Finding the biaxial strain in the (11-20) plane at which Sn (P6_3/mmc) reaches a target volume per atom

At which biaxial strain in the (11-20) plane does the volume per atom of Sn (P6_3/mmc) reach 34.207 Å³, within 0.040 Å³? Calculations with GFN1-xTB in tblite 0.8.0 answer this. Runs can only be done at -0.8, 0, +0.8 and +1.6 %. Nothing in between is available.

The first run, at 0 %, gives 34.470 Å³.

So far the result is too high. It is known that stretching a crystal usually gives it more volume. This points to -0.8 % as the next setting, and it gives 34.200 Å³.

This lies within the tolerance, and the search ends.